Calculations with PET-OMAD-S in UPET were used to determine at which strain along [110] under uniaxial stress the volume per atom of TiN (rock salt) came to 9.34 Å³, within 0.01 Å³. The calculations were restricted to the settings -0.75, 0, +0.75 and +1.5 %, and no other values were accessible.

A first run was made at 0 % and gave 9.28 Å³. Because stretching a crystal usually gives it more volume, and the value obtained so far was too low, the appropriate next setting was +0.75 %. It gave 9.31 Å³.

A straight line through the last two runs reached the target at about +1.50 %. The nearest available setting was +1.5 %, which gave 9.34 Å³. This was within the tolerance, and the search ended there.